The question addressed here is what strain along [010] under uniaxial stress gives ZrHfN (Cmmm) a minimum optical phonon frequency of 25.1 cm⁻¹, allowing a deviation of 0.8 cm⁻¹. It is answered by calculations with r2SCAN in the unnamed code. Runs can be carried out at -2, -1, 0, +1 and +2 % and at no other settings.

At 0 %, the initial calculation yields 28.8 cm⁻¹.
The result lies too high, and one run alone does not indicate the direction of change. A second calculation at -1 % yields 32.6 cm⁻¹.
A straight line through the last two runs reaches the target at about +1.0 %. The nearest available setting, +1 %, gives 24.6 cm⁻¹.
This meets the target: at +1 % the value is 24.6 cm⁻¹.

All of the runs discussed so far are collected in the table below, in chronological order.

```json
[
  {"strain (%)": 0, "min. optical phonon at Γ (cm⁻¹)": 28.8},
  {"strain (%)": -1, "min. optical phonon at Γ (cm⁻¹)": 32.6},
  {"strain (%)": 1, "min. optical phonon at Γ (cm⁻¹)": 24.6}
]
```